## Finding the share of Pb replaced by Sn that gives LaPb3 (Cu3Au type) the wanted transverse speed of sound

The question addressed here is at which share of Pb replaced by Sn the transverse speed of sound of LaPb3 (Cu3Au type) reaches 1.554 km/s, within 0.030 km/s, and calculations with VASP at the PBEsol level are used to answer it. It should be kept in mind that the available settings are limited to 0, 33.3, 66.7 and 100 %.

Starting at 33.3 %, one obtains 1.633 km/s. This value is too high, and since a single run cannot show which direction to take, a second run is made at 66.7 %, giving 1.817 km/s. As the previous step moved away from the target, the search turns to the opposite side, at 0 %, where the result is 1.486 km/s. The search thus closed without success. Between the adjacent settings 0 % and 33.3 % the result passes through the target of 1.554 km/s, yet neither of them lies within the tolerance. The nearer is 0 %, which gives 1.486 km/s, and linear interpolation between the two results points to a setting of about 15 %.